We want the band gap of BaGe3SnO9 (P-6c2) to be 2.87 eV, within 0.02 eV. The question is which biaxial strain in the (10-10) plane gives this. Calculations with PBEsol in VASP 6.6.1 answer it. Calculations are available only at 0, +1.2, +2.4 and +3.6 %.

We start at +3.6 %. The result is 2.55 eV. Step 2. The value from the first run is too low. That run used an end setting, so all remaining settings lie on one side of it. We take +2.4 % next. The result is 2.70 eV. Draw a straight line through the last two results. It meets the target near +1.0 %. We run at +1.2 %, the closest setting. The result is 2.83 eV. The value moved toward the target but did not reach it. So we continue to 0 %. It gives 2.93 eV. No setting meets the tolerance. The target 2.87 eV falls between the results for 0 % and +1.2 %, which are neighbouring settings. The closer of the two is +1.2 %. It gives 2.83 eV. A linear estimate puts the target at about +0.7 %.